**The band gap of WMoSeS3 (Cm) as a function of biaxial strain in the (100) plane: work so far**

For WMoSeS3 (Cm), the task is to tune the biaxial strain in the (100) plane until the band gap is 0.67 eV, within 0.01 eV. Each setting is calculated with PBE+D3(BJ) in VASP 6.6.1. The available settings are -0.75, 0, +0.75 and +1.5 %, and any answer must come from this list.

The search begins at +0.75 %, with a result of 0.73 eV.

Too high, and with one run we do not know in which direction to change the setting. The second run, at 0 %, gives 0.78 eV.

A linear estimate from the two most recent runs gives about +1.65 %. The nearest available setting is +1.5 %, which yields 0.67 eV.

This is within the tolerance. The search ends at +1.5 %, with 0.67 eV, after three runs in total.

The table below lists all runs described above, in the order in which they were made.

```
strain (%)  band gap (eV)
0.75                 0.73
0                    0.78
1.5                  0.67
```